**Finding the strain along [001] under uniaxial stress that gives ScNiSb (half-Heusler) a chosen uniaxial stress**

We want to know at which strain along [001] under uniaxial stress the uniaxial stress of ScNiSb (half-Heusler) reaches 2.33 GPa, within 0.50 GPa. We answer this with PBEsol calculations in GPAW 26.7.0. Runs are available at -2.4, -1.2, +1.2 and +2.4 % and at no other settings.

We begin at +2.4 % and obtain 4.23 GPa. The value obtained so far is too high. Since more stretching needs more tensile stress, the next run uses -1.2 %, which gives -2.38 GPa. Drawing a straight line through the last two points puts the target near +1.4 %. We run the closest available setting, +1.2 %, and obtain 2.20 GPa. That is within the tolerance, and the search stops here, after three runs in total.